Using PBE in VASP, we calculate the volume per atom of 14 crystals of space group I4/mmm in sequence until one reaches 11.13 Å³ within 0.90 Å³. The mean atomic mass of each candidate is already known and listed below.

```
candidate	mean atomic mass (u)
MnAl4Pt	59.66
Pb5Te4S	157.85
BaCu2As2	82.85
Hf4Ni4Si7	76.36
Ni3Cu	59.91
Na4BrCl3	34.78
YIn8Ni4	95.56
Tm2Hf2V4Si7	73.01
TiGa2	62.44
CrH2	18.00
Pd2Pt	135.97
Zr3NbN4	52.83
BaVBi2	151.56
SmGa2Pd2	100.53
```

Guided by earlier results for crystals of space group I4/mmm, in which the volume per atom is mostly larger where the mean atomic mass is higher, the search proceeds accordingly.

We start with Tm2Hf2V4Si7, which gives 16.22 Å³.

This is too high, so a crystal with a lower mean atomic mass follows: Zr3NbN4, with 52.83 u. It gives 11.79 Å³.

The search concludes with this crystal, which matches the target.